The task is to find which of 13 crystals that contain chromium has a formation energy of -0.567 eV/atom, within 0.060 eV/atom. The formation energy is calculated for one candidate at a time with PBE in SIESTA 5.4.2.

For all candidates, the mean atomic mass is available in advance. The values are as follows.

| candidate | structure | mean atomic mass (u) |
|---|---|---|
| CrInO3 | R3c | 42.96 |
| MnCrSO | Pm | 38.75 |
| VCr2N3 | P-6m2 | 32.83 |
| KCrS2 | R-3m | 38.80 |
| HfTa3Cr2N6 | Pmm2 | 75.78 |
| MgCr4CuSe8 | F-43m | 66.26 |
| NbCrW2AsP | Pm | 103.08 |
| Cr6AlSi | Pm-3 | 45.88 |
| Cr2NiO4 | Imma | 32.38 |
| Cr3Al2WC2 | P3m1 | 52.23 |
| Cr8CN3 | C222 | 39.17 |
| RbYCr2O6 | P4/mmm | 37.44 |
| Cr3In2 | R-3m | 77.13 |

Among crystals that contain chromium, a higher mean atomic mass has in earlier results mostly gone with a higher formation energy, and the selection is made accordingly. The search began with RbYCr2O6. Its formation energy came out as -2.296 eV/atom. The value lies below the target. The next calculation was for Cr3In2, which has a higher mean atomic mass (77.13 u), and the result was 0.384 eV/atom. The straight line through the two latest results met the target at a mean atomic mass of about 63.05 u, and MgCr4CuSe8, at 66.26 u, was the nearest candidate left. It gave -0.600 eV/atom. MgCr4CuSe8 gives -0.600 eV/atom, which satisfies the target of -0.567 eV/atom. This concludes the search, which required three runs.